### Matching a wanted minimum optical phonon frequency within crystals with the half-Heusler structure that contain antimony

The task is to find which of 12 crystals with the half-Heusler structure that contain antimony reaches a minimum optical phonon frequency of 109 cm⁻¹ ±3 cm⁻¹. Candidates are run one by one with PBE in Quantum ESPRESSO.

Previous calculations provide the mean nearest-neighbour distance for each candidate, listed below.

| candidate | mean nearest-neighbour distance (Å) |
|---|---|
| MnPtSb | 2.70 |
| TaFeSb | 2.58 |
| SrCuSb | 2.95 |
| ScPdSb | 2.76 |
| VFeSb | 2.51 |
| NbRuSb | 2.68 |
| NbCoSb | 2.59 |
| MnPdSb | 2.69 |
| CuPtSb | 2.66 |
| ScPtSb | 2.77 |
| ScNiSb | 2.65 |
| NbFeSb | 2.58 |

Going by past results for crystals with the half-Heusler structure that contain antimony, those with a larger mean nearest-neighbour distance mostly show a lower minimum optical phonon frequency, and the candidate is chosen accordingly.

First candidate VFeSb, result 211 cm⁻¹. Above the target. A larger mean nearest-neighbour distance is tried with SrCuSb (2.95 Å), which gives 108 cm⁻¹. That is the one, so no further candidates need to be checked.